Search over biaxial strain in the (10-10) plane for a target density in Sc2GaInO6 (R3)

For Sc2GaInO6 (R3), we searched for the biaxial strain in the (10-10) plane at which the density equals 5.28 g/cm³ to within 0.01 g/cm³, using PBE as implemented in Quantum ESPRESSO 7.5. The setting can take only the values -2.25, -1.5, -0.75 and 0 %, and no other values were available for the calculations.

At -1.5 %, the first calculation yields 5.32 g/cm³. At this point the value is too high. It is known that stretching a crystal usually lowers its density. Following this, we chose 0 %, which gives 5.23 g/cm³. The linear estimate based on the last two runs is about -0.83 %. At -0.75 %, the nearest setting available, the result is 5.28 g/cm³. With this, the target of 5.28 g/cm³ is met within the tolerance, and the search is finished after three runs.